This section follows a search among 15 crystals that contain indium for a formation energy of -1.204 eV/atom, within 0.080 eV/atom, in which the candidates are calculated one at a time with PBE in VASP 6.6.1.

For each of the candidates, the mean nearest-neighbour distance has been determined in previous calculations. The values are as follows.

```
candidate	mean nearest-neighbour distance (Å)
AlIn5Sb6 (Immm)	3.08
Ga2In3Sb4As (Cm)	2.69
In2SiO5 (Pnma)	1.81
GaInN2 (Cm)	2.02
Al3InN4 (P-43m)	1.95
Cs2InCuBr6 (I4/mmm)	2.82
GaInTe2 (I222)	2.91
InCuO (P4_222)	2.02
Ti4AlInN2 (P-6m2)	2.30
Sr2NbInO6 (Amm2)	2.10
AlGaIn2Sb2As2 (Cm)	2.60
In3Te2S (P-3m1)	2.99
LaIn2BO6 (R32)	1.85
In6CoCu2Au3 (P2/m)	2.73
Al3In4BN8 (Cm)	1.89
```

For crystals that contain indium, earlier results suggest a simple guide: a larger mean nearest-neighbour distance usually comes with a higher formation energy. The choice of candidates follows this rule. We begin with LaIn2BO6, for which the calculation gives -1.936 eV/atom. Since the result falls short of the target, we turn to a larger mean nearest-neighbour distance and take Ti4AlInN2, with 2.30 Å, which gives -1.127 eV/atom. That agrees with -1.204 eV/atom within the tolerance, so this crystal is the one we were looking for.